On the biaxial strain in the (001) plane needed for a given density in LuAlNiRe (F-43m)

Calculations with PET-MAD-S 1.6 in UPET 0.3.1 are used to find at which biaxial strain in the (001) plane the density of LuAlNiRe (F-43m) comes to 11.728 g/cm³, within 0.020 g/cm³. Runs could be performed at 0, +1.2, +2.4 and +3.6 % and at no other settings.

To begin with, a run at +3.6 % gives 11.467 g/cm³.

Here the value was too low, and stretching a crystal usually lowers its density. The next setting chosen on that basis was +1.2 %, giving 11.724 g/cm³.

With 11.724 g/cm³ at +1.2 %, the search ends after two runs.